In this example, the question is which of 11 crystals of two elements has an effective hole mass of 0.188 mₑ, within 0.040 mₑ. We calculate the effective hole mass for one candidate at a time, using PBE+D3(BJ) in GPAW. Here is the minimum direct gap of every candidate, taken from earlier calculations:

```
candidate,structure,minimum direct gap (eV)
SeS,P2,1.0
HfS2,CdI2 type,1.8
GeS2,P4_2/nmc,1.2
MoS2,R3m,1.8
ZrS2,CdI2 type,1.4
GeP,C2/m,0.4
BAs,zinc blende,3.3
GaSe,P6_3/mmc,0.8
SiC,zinc blende,4.5
MgF2,rutile,7.0
Bi2S3,R-3m,0.5
```

Since earlier results for crystals of two elements show that a larger minimum direct gap mostly comes with a larger effective hole mass, the minimum direct gap gives us a hint about where to look.

First on the list is ZrS2, which gives an effective hole mass of 0.606 mₑ. Because the result is too high, we choose GeP, whose minimum direct gap of 0.4 eV is smaller. Its result is 0.173 mₑ. This time GeP gives 0.173 mₑ, which is within the tolerance. We can stop after two runs.